We searched 11 crystals that contain thorium for a Young's modulus of 52.93 GPa (within 7.00 GPa). The Young's modulus of each candidate was computed in turn with PET-OMat-S in UPET.

Earlier calculations give the mean nearest-neighbour distance for every candidate, as summarised in the following table.

| candidate | mean nearest-neighbour distance (Å) |
|---|---|
| ThZn2 (P6/mmm) | 2.83 |
| ThFe2H2 (P6/mmm) | 1.99 |
| ThFeB4 (Cmmm) | 1.98 |
| ThFe2Si2 (I4/mmm) | 2.46 |
| Th2Ag (I4/mcm) | 3.12 |
| Th2Zn (I4/mcm) | 3.06 |
| ThAsTe (P4/nmm) | 3.12 |
| Th3Co3Sn2Pb (Amm2) | 2.82 |
| Th2Cu (I4/mcm) | 3.02 |
| ThPt5 (P6/mmm) | 2.78 |
| ThPtPb (P-62m) | 3.00 |

In earlier results for crystals that contain thorium, candidates with a larger mean nearest-neighbour distance mostly had a lower Young's modulus, so we let the mean nearest-neighbour distance steer the search. First in line is ThFeB4. Its Young's modulus is 393.25 GPa. To bring the result down, we pick a crystal with a larger mean nearest-neighbour distance, namely Th2Ag (3.12 Å), and obtain 49.38 GPa. This is within the tolerance of the target value, so this crystal is the one we were looking for, found after two runs.